Runs in VASP 6.6.1 with r2SCAN are used to find the biaxial strain in the (111) plane at which the in-plane stress of Si (diamond) comes to −6.061 GPa, to within 0.600 GPa. No setting other than -2.4, -1.2, +1.2 and +2.4 % can be run.

The search begins at +1.2 %, which gives 2.680 GPa. The value so far is too high. Since more stretching needs more tensile stress, the next setting is −2.4 %, on the side this points to. It gives −6.027 GPa. This is close enough, and the search ends.